This section looks for a crystal among 9 crystals that contain tin whose density of states near the Fermi level is 0.499 states/eV per atom, within 0.010 states/eV per atom. Candidates are calculated one after another with LDA+SOC in VASP. Before these calculations, the crystal structures had been relaxed with PBEsol.

Below, each candidate is shown with its mean atomic mass, which is available in advance.

```json
[
  {"candidate": "HgSnBi2", "structure": "R3m", "mean atomic mass (u)": 184},
  {"candidate": "TaGeSnC", "structure": "P3m1", "mean atomic mass (u)": 96},
  {"candidate": "GeSnPbC", "structure": "P3m1", "mean atomic mass (u)": 103},
  {"candidate": "NaSn", "structure": "P4/mmm", "mean atomic mass (u)": 71},
  {"candidate": "ZnSnBi2", "structure": "R3m", "mean atomic mass (u)": 151},
  {"candidate": "MgSnBi2", "structure": "R3m", "mean atomic mass (u)": 140},
  {"candidate": "Ni3Sn2S2", "structure": "R-3m", "mean atomic mass (u)": 68},
  {"candidate": "SnGeSiC", "structure": "P3m1", "mean atomic mass (u)": 58},
  {"candidate": "Si3Sn2Pb3", "structure": "P3m1", "mean atomic mass (u)": 118}
]
```

For crystals that contain tin, earlier results suggest that the density of states near the Fermi level is mostly lower where the mean atomic mass is higher. Candidates are chosen with this in mind.

A first calculation for ZnSnBi2 yields a density of states near the Fermi level of 0.170 states/eV per atom. That is too low, so a crystal with a lower mean atomic mass comes next: Ni3Sn2S2, with 68 u. It gives 0.504 states/eV per atom. Here the search is complete. This is the crystal that matches 0.499 states/eV per atom.